### Crystals that contain silicon: identification of a crystal with a specified degree of spin polarisation near the Fermi level

Among 9 crystals that contain silicon, a crystal with a degree of spin polarisation near the Fermi level of 27 %, within 3 %, was sought. The degree of spin polarisation near the Fermi level was calculated for one candidate at a time with SCAN in VASP.

For all candidates, the mean atomic mass is already known and is given in the following table.

<table>
<tr><th>candidate</th><th>mean atomic mass (u)</th></tr>
<tr><td>Hf2RuSiN4 (Pmmm)</td><td>67.77</td></tr>
<tr><td>VFe2Si (Heusler)</td><td>47.68</td></tr>
<tr><td>V2NiIrSi2 (R3m)</td><td>68.16</td></tr>
<tr><td>MnFe2Si (Heusler)</td><td>48.68</td></tr>
<tr><td>Fe3Si (Fm-3m)</td><td>48.91</td></tr>
<tr><td>TiSi2 (fluorite)</td><td>34.68</td></tr>
<tr><td>CoSi (CsCl type)</td><td>43.51</td></tr>
<tr><td>V2NiPtSi2 (R3m)</td><td>68.64</td></tr>
<tr><td>V2CoNiSi2 (R3m)</td><td>45.95</td></tr>
</table>

Among crystals that contain silicon, a higher mean atomic mass has mostly gone with a higher degree of spin polarisation near the Fermi level in earlier results, and the selection was made accordingly.

The search starts with VFe2Si, which gives 88 %. Too high. Moving to a lower mean atomic mass, the next candidate is TiSi2 (34.68 u), which yields 27 %. This crystal meets the criterion, and the search stops here.